## ZnCd3Se2S2 (R3m): thickness of a film with (11-20) faces required for a target band gap

For ZnCd3Se2S2 (R3m), the aim is a band gap of 1.622 eV, within 0.030 eV, by adjusting the thickness of a film with (11-20) faces. Each run is calculated with PBEsol in Quantum ESPRESSO 7.5. Runs could be performed at 4.1, 6.2, 8.2 and 10.3 Å and at no other settings.

At 6.2 Å, the first run yields 1.705 eV. The value is too high, but one run cannot show the direction. A second run at 4.1 Å gives 2.106 eV. The last step led away from the target, and the run at 10.3 Å, on the other side, yields 1.461 eV. Since the target falls between the results at 6.2 Å and 10.3 Å, the next run is at 8.2 Å, which gives 1.606 eV. With this value inside the tolerance, no further runs are needed.